# Finding a wanted elastic constant C44 among crystals that contain aluminium

We search 11 crystals that contain aluminium for one with an elastic constant C44 of 82 GPa, within 4 GPa. Each candidate is calculated in turn with LDA in SIESTA.

The table below lists the volume per atom of each candidate, taken from earlier calculations.

```
candidate,volume per atom (Å³)
Al2CuAsSe2 (I-4m2),21.514
Al2AsP (P-4m2),21.321
InAlSb2 (P3m1),31.256
AlBN2 (P3m1),8.024
ScAl3 (Cu3Au type),16.388
AlAu (R-3m),16.232
AlGa2As3 (I-4m2),22.473
Al2SeS (R3m),22.280
Al2NiRu (P4/mmm),12.209
LiAl2AgSe4 (I-4),23.009
AlBAsN (R3m),12.178
```

Among crystals that contain aluminium, a larger volume per atom has in earlier results mostly gone with a lower elastic constant C44, and we use this to pick the next candidate. The first candidate is AlGa2As3, and its elastic constant C44 comes out as 55 GPa. We need a higher value, so we choose ScAl3 with its smaller volume per atom of 16.388 Å³. It gives 80 GPa. So this is the crystal that matches the target of 82 GPa, and the search ends.